Target formation energy in crystals that contain titanium

This search looks for a formation energy of -3.2613 eV/atom, within 0.1000 eV/atom, among 16 crystals that contain titanium. Each candidate is calculated in turn, using PW91 in SIESTA. Earlier calculations give the mean nearest-neighbour distance of every candidate. The values are listed below.

```
candidate                  mean nearest-neighbour distance (Å)
La4HfTi3O14 (R-3m)                                        2.09
HfTiO4 (Pc)                                               1.92
Zr2TiN3 (P2/m)                                            2.22
Ti2CN (P4/mmm)                                            2.15
TiVSi4 (F222)                                             2.51
ZrTiSiGe (Pm)                                             2.61
TiWSi4 (F222)                                             2.52
Hf4Ti2CN5 (P-3m1)                                         2.22
BaTiO3 (cubic perovskite)                                 2.18
SrCaTi2O6 (P4/mmm)                                        2.12
TiWO5 (I4mm)                                              1.86
HfTiCN (P3m1)                                             2.21
Rb2Ti2Au2PN3 (Fmm2)                                       2.18
TiZn (CsCl type)                                          2.71
Ti3Co3Si2Ge (P-6)                                         2.43
TiTaN2 (Imm2)                                             2.20
```

In earlier results for crystals that contain titanium, the mean nearest-neighbour distance and the formation energy mostly rise together. A larger mean nearest-neighbour distance points to a higher formation energy. This guides the search.

First candidate: TiVSi4. Result: -0.4823 eV/atom. Too high. We pick a candidate with a smaller mean nearest-neighbour distance, HfTiO4 (1.92 Å). The result is -3.3921 eV/atom. The result is below the target. Next is La4HfTi3O14, whose mean nearest-neighbour distance is larger, at 2.09 Å. It gives -3.4605 eV/atom. The result for La4HfTi3O14 moved away from the target, against the rule of thumb. So mean nearest-neighbour distance is not all that counts. The search goes on. We are below the target. We therefore move to a larger mean nearest-neighbour distance. The candidate SrCaTi2O6 has 2.12 Å and gives -3.3146 eV/atom. This crystal meets the target of -3.2613 eV/atom. The search ends here.